Which of 9 crystals of three elements has a Young's modulus of 267.12 GPa, within 8.00 GPa? The Young's modulus is calculated for one candidate at a time, with PET-MAD-S 1.6+D3(BJ) in UPET. The volume per atom of each candidate, known from earlier calculations, is listed in the following table.

\begin{tabular}{lr}
\hline
candidate & volume per atom (Å³) \\
\hline
V2CdO6 (Fm-3m) & 11.19 \\
Mo2TeSe3 (Pmc2\_1) & 21.93 \\
ZnGeN2 (R-3m) & 9.37 \\
MoTeSe (C2/m) & 23.15 \\
MgSbSe3 (R-3) & 25.85 \\
Ga5Sb2P3 (R3m) & 23.13 \\
WTeSe (P-6m2) & 23.04 \\
In2SbP (P-4m2) & 29.59 \\
AlGa2P3 (P3m1) & 20.07 \\
\hline
\end{tabular}

The choice was guided by earlier results for crystals of three elements, in which the Young's modulus is mostly lower where the volume per atom is larger. The search begins with ZnGeN2, which gives 286.42 GPa. Since the value is too high, a candidate with a larger volume per atom is chosen. V2CdO6 (11.19 Å³) gives 263.00 GPa. The target 267.12 GPa is thereby met, so this crystal was taken as the one looked for.